A target minimum optical phonon frequency of 268 cm⁻¹, with a tolerance of 1 cm⁻¹, is set for SrSiO3 (cubic perovskite). The required pressure is located by calculations with r2SCAN+D4 in the unnamed code. Runs are possible only at the following settings: 0, 5, 10 and 15 GPa.

A value of 258 cm⁻¹ results from the initial run at 0 GPa. The first run was made at one end of the available settings, and its value was too low. Only settings on one side remain, so 10 GPa was run next. It gave 278 cm⁻¹. A straight-line estimate through the last two points gives about 5.0 GPa. The nearest available setting is 5 GPa, and it yields 268 cm⁻¹. The result is close enough to 268 cm⁻¹, so the search is ended. In total, three runs were made.